Setting the mean nearest-neighbour distance of PdPt3Si3Ge (Pm) through the choice of biaxial strain in the (010) plane

At which biaxial strain in the (010) plane does the mean nearest-neighbour distance of PdPt3Si3Ge (Pm) come to 2.4177 Å, within 0.0020 Å? This is determined with PET-OMAD-S in UPET 0.3.1. Runs exist for -3, -1.5, 0, +1.5 and +3 % and for no other setting.

Starting at 0 %, the result is 2.4324 Å.

As stretching a crystal usually moves its atoms apart and the result so far is too high, the search moves to -3 %, giving 2.4180 Å. The target of 2.4177 Å is thus met within tolerance, after two runs.